## Pressure needed to reach a target volume per atom in Si5Ge4Sn3C4 (P3m1)

Using r2SCAN in VASP 6.6.1, we determine at which pressure the volume per atom of Si5Ge4Sn3C4 (P3m1) comes to 17.12 Å³, within 0.08 Å³. The data set covers the settings 0, 2.5, 5, 7.5 and 10 GPa and no others.

At 0 GPa, the starting point, the result is 17.74 Å³. Because pressure lowers the volume per atom, a result that is too high tells us which side to search on. The next run uses 5 GPa and gives 16.94 Å³. Since the target falls between the values at 0 GPa and 5 GPa, we try 2.5 GPa, which lies between them, and obtain 17.32 Å³. For this case no setting is good enough. The target of 17.12 Å³ lies between the results for 2.5 GPa and 5 GPa, neighbours in the list of settings, and both miss it by more than the tolerance. 5 GPa comes closest, at 16.94 Å³, and a straight line through the two results meets the target at about 3.8 GPa.